The aim is to find, among 14 point defects in crystals that contain nitrogen, one with a change in volume per atom of 7.88 %, within 0.20 %. Candidates are calculated one after the other with PBEsol in Quantum ESPRESSO. Earlier calculations give the distance to the site's neighbours of each candidate:

| candidate | crystal structure | defect | mean distance to neighbours (Å) |
|---|---|---|---|
| Sc2InN3 | Immm | Pb-doped, cell of 30 atoms | 2.3970 |
| Hf4Nb2CN5 | P-3m1 | 20% O | 2.2783 |
| TiSiN2O | Cc | 25% Cl | 2.3024 |
| TaNbCN | P3m1 | 25% P | 2.3509 |
| Nb3RuN4 | P3m1 | 16.7% Sn, −0.75% biaxial strain in the (0001) plane | 2.9061 |
| InAlN2 | R3m | 12.5% C | 2.0572 |
| Zr2HfTi2N5 | R-3m | 20% C | 2.1603 |
| Zr4CN3 | R-3m | 8.33% O | 2.3413 |
| Sc5AlN6 | P2/m | Cd-doped, cell of 24 atoms | 2.3579 |
| TiMoN2 | P-3m1 | C-doped, cell of 36 atoms | 2.1437 |
| Hf4NbN5 | R-3m | 25% Ta | 2.2105 |
| VWN2 | P-6m2 | 25% O | 2.3272 |
| Ga2AsN | R3m | S-doped, cell of 28 atoms | 2.5160 |
| BN | wurtzite | C-doped, cell of 36 atoms | 1.5802 |

Earlier results for point defects in crystals that contain nitrogen show that those with a larger distance to the site's neighbours mostly have a larger change in volume per atom. This guides the choice of candidates.

1. For C-doped TiMoN2, the first candidate, the change in volume per atom is 0.44 %.
2. Below target, so the next candidate is Nb3RuN4 with 16.7% Sn, with a larger distance to the site's neighbours of 2.9061 Å. It gives 7.84 %.

This matches 7.88 % within the tolerance. The search ends here.